A search over crystals that contain iron for a chosen maximum zone-centre phonon frequency without LO shift

Our goal is a crystal with a maximum zone-centre phonon frequency without LO shift of 165 cm⁻¹, within 10 cm⁻¹, among 9 crystals that contain iron. With SevenNet-l3i5 in SevenNet, we calculate one candidate at a time until we find one. The mean atomic mass of every candidate is known in advance and is given in the following table.

| candidate | mean atomic mass (u) |
|---|---|
| FeSi (P2_13) | 42.0 |
| Fe2WB3 (Cmcm) | 54.7 |
| GdFeCoGe2 (I-4m2) | 83.5 |
| MnCdFePb (P4mm) | 107.6 |
| Mn2Fe2Ni11Pd (Amm2) | 60.9 |
| FeRu2Pb (Heusler) | 116.3 |
| SrFeCO2 (P4/mmm) | 37.5 |
| LiAlFe4Se8 (F-43m) | 63.5 |
| FeNiPdPt (Pmmm) | 104.0 |

The choice of candidates is guided by earlier results for crystals that contain iron, in which a higher mean atomic mass mostly comes with a lower maximum zone-centre phonon frequency without LO shift.

1. The first candidate is LiAlFe4Se8, and the calculation gives 390 cm⁻¹.
2. Since we are above the target, the next candidate should have a higher mean atomic mass. We choose FeNiPdPt, whose mean atomic mass is 104.0 u, and get 206 cm⁻¹.
3. A straight line through the last two results puts the target at a mean atomic mass of about 113.0 u. Nearest remaining: FeRu2Pb (116.3 u), which gives 170 cm⁻¹.

This is the crystal we wanted, found after three runs.